**A target band gap among crystals that contain gallium**

The search looks among 9 crystals that contain gallium for one with a band gap of 0.8 eV, within 0.2 eV. Each candidate is calculated in turn with PBE in Quantum ESPRESSO 7.5. The geometries come from an earlier relaxation with PBEsol. Each candidate's mean atomic mass is known beforehand, as listed below.

\begin{tabular}{lrr}
\hline
candidate & structure & mean atomic mass (u) \\
\hline
LuAlGa2O6 & Cm & 44 \\
Ga2In2Sb3As & Amm2 & 101 \\
Al4GaBN6 & Cm & 23 \\
Sc2GaN3 & Cm & 34 \\
AlGa5N6 & Cm & 38 \\
Sc2GaInO6 & R-3 & 37 \\
Sr2MnGaO5F & Pmmm & 40 \\
GaAgSO & Pmm2 & 56 \\
Ga2BAs3 & Cmc2\_1 & 63 \\
\hline
\end{tabular}

For crystals that contain gallium, earlier results link a higher mean atomic mass with a smaller band gap in most cases. The choice of the next candidate followed this rule.

First, Sc2GaInO6 is tried. It gives a band gap of 3.8 eV. The result is above the target. So the next candidate has a higher mean atomic mass: Ga2BAs3, at 63 u. It gives 0.7 eV. This crystal is therefore the one sought.